### The defect formation energy of gallium vacancies and a search for a set value

The task is to find, among 10 gallium vacancies, a crystal whose defect formation energy is 3.34 eV within 0.20 eV. Each candidate is calculated in turn with PET-OMat-S+D3(BJ), using UPET 0.3.1.

Earlier calculations give the maximum shift of a host atom of each candidate:

| candidate | crystal structure | defect | max. shift of a host atom (Å) |
|---|---|---|---|
| Ga2In3As2P3 | R3m | Ga vacancy (next to 3 As and 1 P), cell of 29 atoms | 0.3 |
| Al3Ga2As2P3 | Cm | Ga vacancy (next to 2 As and 2 P), cell of 29 atoms | 0.3 |
| GaAlAs2 | C2 | Ga vacancy (site 2 of 2), cell of 35 atoms | 0.3 |
| GaInSe2 | R3m | Ga vacancy, cell of 27 atoms | 1.2 |
| Sc3GaO6 | R-3 | Ga vacancy, cell of 39 atoms | 0.1 |
| AlGa3Sb4 | Pmm2 | Ga vacancy (site 1 of 2), cell of 31 atoms | 0.4 |
| LiGaS2 | P3m1 | Ga vacancy, cell of 35 atoms | 0.9 |
| Ga2SeS | P3m1 | Ga vacancy (site 8 of 8), cell of 47 atoms | 1.2 |
| Ga4Se3S | R3m | Ga vacancy (site 3 of 4), cell of 31 atoms | 1.2 |
| Ga3AlN4 | Cm | Ga vacancy (site 3 of 6), cell of 31 atoms | 0.2 |

Guide for the search: in earlier results for gallium vacancies, a larger maximum shift of a host atom mostly came with a lower defect formation energy. The calculation for the Ga vacancy in Ga4Se3S, the first candidate, gives 2.56 eV. The result is too low. With a smaller maximum shift of a host atom of 0.4 Å, the Ga vacancy in AlGa3Sb4 is next and gives 1.90 eV. For the Ga vacancy in AlGa3Sb4, the result lies further from the target than before. This shows that the maximum shift of a host atom does not determine everything. As the result is too low, the search moves to a smaller maximum shift of a host atom and takes the Ga vacancy in Sc3GaO6 (0.1 Å), which comes out at 9.70 eV. The result is too high. With a larger maximum shift of a host atom of 0.3 Å, the Ga vacancy in Ga2In3As2P3 is next and gives 3.51 eV. That meets the tolerance. The search ends here after four runs.